Here the aim is to adjust the biaxial strain in the (110) plane until the density of LiLu4AlSe8 (F-43m) comes within 0.020 g/cm³ of 6.351 g/cm³. Each run is a calculation with PBEsol in VASP. Only the settings -2.4, -1.2, 0, +1.2 and +2.4 % are available for the calculations.

The first run, at 0 %, gives 6.433 g/cm³. Our result is too high, and we use what is known to decide the next step. As stretching a crystal usually lowers its density, the appropriate setting is +2.4 %. With it we obtain 6.259 g/cm³. Assuming a straight line through the two most recent points, we expect the target at about +1.1 %. The run at +1.2 %, the nearest available setting, gives 6.348 g/cm³. With this result the target is met within the tolerance. In total the search required three runs.